Question: at which biaxial strain in its plane does the mean nearest-neighbour distance of SrZrTe6 (single layer) reach 3.078 Å, within 0.002 Å? Calculations with PBEsol in GPAW answer it. Runs are possible only at the following settings: -0.75, 0, +0.75 and +1.5 %.

The search starts at 0 %, which gives 3.061 Å. So far the value is too low, and stretching a crystal usually moves its atoms apart. Hence the next run uses +0.75 %. Result: 3.072 Å. A straight line through the last two runs reaches the target at about +1.16 %. The nearest available setting is +1.5 %, which gives 3.082 Å. No setting meets the target. +0.75 % and +1.5 % are neighbours whose results bracket 3.078 Å, but neither lies within the tolerance. The closer is +1.5 %, with 3.082 Å. A straight line between the two reaches 3.078 Å at about +1.20 %.